To find which of 10 crystals that contain germanium has a minimum direct gap of 0.470 eV within 0.060 eV, candidates are calculated one at a time with PBE in FLEUR. Structural relaxation was done beforehand with rev-vdW-DF2, a different method from that of the calculations themselves.

The candidates and their known mean atomic mass are as follows:

```
candidate    structure  mean atomic mass (u)
GePbO2          P4/nmm                    78
GeBi2Te2Se2        R3m                   129
ScGe2SbSe5        P3m1                    79
Ge8Se7S             Pm                    73
GeSn3O4             Cm                    62
Ge2SbAsTe5        P3m1                   109
GeSnSe2         Pmn2_1                    87
GeBi3SbSe7        P3m1                   115
Sc2Ge2Te5        P-3m1                    97
Ge3SnI8          P-6m2                   113
```

Among crystals that contain germanium, a higher mean atomic mass has mostly gone with a smaller minimum direct gap in earlier results, and the search uses this as a guide.

Starting with GePbO2, the minimum direct gap comes out at 1.667 eV. Since the value is too high, the search turns to a higher mean atomic mass, choosing Ge3SnI8 (113 u). It gives 1.936 eV. The result for Ge3SnI8 moved away from the target, against the rule of thumb, so the mean atomic mass is not all that counts. The search continues. Since the value is too high, the search turns to a higher mean atomic mass, choosing GeBi2Te2Se2 (129 u). It gives 0.484 eV. This is the crystal the search was looking for, found after three runs.